### The Debye temperature of AlN (wurtzite) as a function of biaxial strain in the (0001) plane

Using PBEsol in Quantum ESPRESSO, we search for the biaxial strain in the (0001) plane at which AlN (wurtzite) has a Debye temperature of 906.70 K, to within 1.00 K. Calculations are available only at -1, 0, +1 and +2 %.

Starting at 0 %, we obtain 915.80 K. The result lies above the target. To establish the direction, a second run at +2 % is needed, and it gives 903.91 K. The target falls between the values at 0 % and +2 %. A run at the intermediate setting +1 % gives 910.98 K. Although 906.70 K falls between the results for the adjacent settings +1 % and +2 %, neither lies within the tolerance. The closest result is 903.91 K, from +2 %. A linear estimate between the two places the target at about +1.6 %.

For reference, the table gives all runs in the sequence in which they were performed.

| strain (%) | elastic Debye temperature (K) |
|---|---|
| 0 | 915.80 |
| 2 | 903.91 |
| 1 | 910.98 |